### Finding the pressure at which ScGe2SbTe5 (P3m1) reaches a target minimum direct gap

We want a minimum direct gap of 0.419 eV for ScGe2SbTe5 (P3m1), within 0.009 eV. The setting to change is the pressure. All runs are rev-vdW-DF2 calculations in VASP 6.6.1. Only a fixed set of settings can be used. These are 0, 1, 2 and 3 GPa.

We begin with 1 GPa and obtain 0.354 eV.

We are below the target. To find the direction, we also run at 3 GPa. This gives 0.241 eV.

Fit a straight line to the last two points. It predicts the target at about -0.2 GPa. So we try 0 GPa, which gives 0.423 eV.

That is within the tolerance, so the search stops here.